The aim is to find, among 17 crystals that contain barium, a crystal with an effective hole mass of 0.8 mₑ, to within 0.1 mₑ. Each candidate is calculated in turn with PBEsol in GPAW 26.7.0. For each candidate, the band gap is already known from earlier calculations:

```
candidate   structure  band gap (eV)
Ba3Ti2PbO9       Cmmm          1.524
BaSeS3         P2_1/m          0.800
BaSrHfPbO6      F-43m          2.555
BaTiSO2        P4/mmm          0.504
BaSrCd4P4        C2/m          0.717
BaMoSe4        I4_1/a          0.445
BaSrP4O12        P2/m          5.211
BaHfAl2O6         R32          3.155
BaSrAg4O4       I-4m2          1.597
BaLiBi       P6_3/mmc          0.404
BaSrHfSnO6      F-43m          4.052
BaZrAl2O6       I-42m          3.023
Ba2CdGe2O7    P-42_1m          2.865
BaSnPCl           R3m          1.072
BaInAs           P3m1          0.449
Ba2VBiO6         I4/m          0.739
Ba2HfPbO6       Fm-3m          2.406
```

Among crystals that contain barium, a larger band gap has mostly gone with a larger effective hole mass in earlier results. This guides which candidate I try next.

1. Starting with BaZrAl2O6, I obtain 1.0 mₑ.
2. Above the target, so the next candidate should have a smaller band gap. BaSrHfPbO6, at 2.555 eV, gives 1.2 mₑ.
3. Against the rule of thumb, BaSrHfPbO6 moved the value away from the target. The band gap does not decide everything. Since the result is too high, I chose a crystal with a smaller band gap next, namely Ba3Ti2PbO9 (1.524 eV), and it gives 1.3 mₑ.
4. Ba3Ti2PbO9 moved the result further from the target, so the band gap alone is not a reliable guide. To lower the result, the search moves to a smaller band gap with BaTiSO2 (0.504 eV), which gives 0.6 mₑ.
5. The linear estimate from the last two runs is a band gap near 0.795 eV. The closest remaining candidate is BaSeS3, at 0.800 eV. It gives 0.6 mₑ.
6. Since the value falls short, I move to a larger band gap and choose BaSnPCl (1.072 eV). The result is 0.9 mₑ.

It matches the target of 0.8 mₑ, and I stop after six runs.